Among 11 crystals that contain sulfur, a crystal is sought whose longitudinal speed of sound equals 4.8 km/s to within 0.1 km/s. Candidates are calculated one after the other with r2SCAN in the unnamed code.

The following table gives the mean atomic mass of every candidate, which is known in advance.

```
candidate     structure  mean atomic mass (u)
CsCrS2             R-3m                  62.3
Zn3CdSeS3          Amm2                  60.5
MgCdSeS            Pmm2                  61.9
In2Cu2Se3S           C2                  78.2
Ta2SeSN2           P4mm                  83.5
In4Se3S3            R32                  79.2
ZnCd2Se2S         I-4m2                  80.0
Pb3SeS2           P-3m1                 127.4
ZnCu2SnSe2S2       Fmm2                  66.7
Cd3TeSeS           P3m1                  96.0
Zn5CdTe5S          P3m1                  92.4
```

Earlier results for crystals that contain sulfur show that those with a higher mean atomic mass mostly have a lower longitudinal speed of sound. This guides the choice of candidates.

Starting with Cd3TeSeS, the calculation gives a longitudinal speed of sound of 3.6 km/s. This is too low, so a crystal with a lower mean atomic mass is taken next: Zn3CdSeS3, whose mean atomic mass is 60.5 u. It gives 4.8 km/s. The result matches the target of 4.8 km/s, so this is the crystal that was looked for.